Identifying a crystal with a specified maximum zone-centre phonon frequency without LO shift among crystals that contain tin

Among 13 crystals that contain tin, a crystal is sought whose maximum zone-centre phonon frequency without LO shift lies within 30.0 cm⁻¹ of 305.2 cm⁻¹. The maximum zone-centre phonon frequency without LO shift is obtained candidate by candidate from AM05 calculations in SIESTA 5.4.2. Earlier calculations give the following values of the mean nearest-neighbour distance for the candidates.

\begin{tabular}{lrr}
\hline
candidate & structure & mean nearest-neighbour distance (Å) \\
\hline
Sn5Te4S & I4/mmm & 3.04 \\
CaSn2PbO6 & P4/mmm & 2.21 \\
SnSiO4 & F-43m & 1.68 \\
GeSnO4 & Cmmm & 1.95 \\
Mg2PtSn & P6\_3/mmc & 2.71 \\
Ag5Sn & R32 & 2.90 \\
TiSnO4 & Cmmm & 1.98 \\
BaSnO3 & cubic perovskite & 2.25 \\
Si3Sn & R3m & 2.42 \\
MgSn2As2 & R-3m & 2.79 \\
SrZrAg2Sn2 & R3m & 2.81 \\
CdSnPb2Se4 & R3m & 2.97 \\
MgSn2Bi2 & R-3m & 3.07 \\
\hline
\end{tabular}

Within crystals that contain tin, earlier results suggest that the maximum zone-centre phonon frequency without LO shift is mostly lower where the mean nearest-neighbour distance is larger. The candidates are chosen with this in mind.

The first candidate is CaSn2PbO6, whose maximum zone-centre phonon frequency without LO shift comes out as 800.4 cm⁻¹.

Because the result is too high, a candidate with a larger mean nearest-neighbour distance followed, namely CdSnPb2Se4 with 2.97 Å. The calculated value is 157.9 cm⁻¹.

From a linear estimate through the last two points, a mean nearest-neighbour distance of about 2.80 Å is expected to meet the target. MgSn2As2, with 2.79 Å, lies closest, and it gave 207.8 cm⁻¹.

Joining the last two results by a straight line gives a mean nearest-neighbour distance of about 2.44 Å for the target. Among those left, Si3Sn (2.42 Å) is nearest, and its result was 470.9 cm⁻¹.

The last two results, taken on a straight line, point to a mean nearest-neighbour distance of approximately 2.65 Å. This is best matched among the remaining crystals by Mg2PtSn, with 2.71 Å. The result was 314.3 cm⁻¹.

The result matches the target of 305.2 cm⁻¹, so this is the crystal that was looked for.